The aim was to identify which of 12 films with (100) faces had an ionisation energy of 5.115 eV within 0.100 eV. Candidates were calculated one after the other with HSE06 in the unnamed code. Structural relaxation had been performed beforehand with PBEsol. The following table lists the candidates together with their band gap, taken from earlier calculations.

```
candidate,crystal structure,film,band gap (eV)
BaCaCu2O3(100),–,"13 Å, Ca at the surface",3.0
Sc4AlN5(100),I4/m,13.9 Å,1.5
AlGa4As3P2(100),I-4m2,7.9 Å,1.7
Na3LiAgBr2Cl3(100),Imm2,7.9 Å,4.0
MgTe3(100),P-42_1m,3.9 Å,1.6
Cs2NbCuSe4(100),Fddd,5.7 Å,1.2
Al3In2P5(100),Imm2,6.0 Å,1.2
PbClF(100),P4/nmm,8.1 Å,4.9
Ca4As2O(100),I4/mmm,9.0 Å,1.1
La5As4P(100),Immm,4.3 Å,1.4
AlIn2Sb2As(100),Imm2,8.8 Å,1.4
PbO2(100),Pbcn,5.1 Å,1.7
```

Among films with (100) faces, a larger band gap had mostly gone with a higher ionisation energy in earlier results, and this was used to select the next candidate. First, 3.698 eV was obtained for La5As4P(100). The result fell short of the target, so a candidate with a larger band gap was calculated next. For BaCaCu2O3(100), with 3.0 eV, the result was 5.038 eV. The search among crystals ended here, as this candidate matched the target within the tolerance.